We ask at which pressure the lattice parameter c of ScVSi2 (Pmma) reaches 4.0791 Å, within 0.0050 Å. We answer this with PBE calculations in Quantum ESPRESSO. Calculations are available only at 0, 2.5, 5 and 7.5 GPa.

The first run, at 0 GPa, gives 4.1447 Å.
The current result is too high. It is known that pressure usually shortens the lattice parameters. This points to 5 GPa, which yields 4.0798 Å.
This is within the tolerance, so no further run is needed.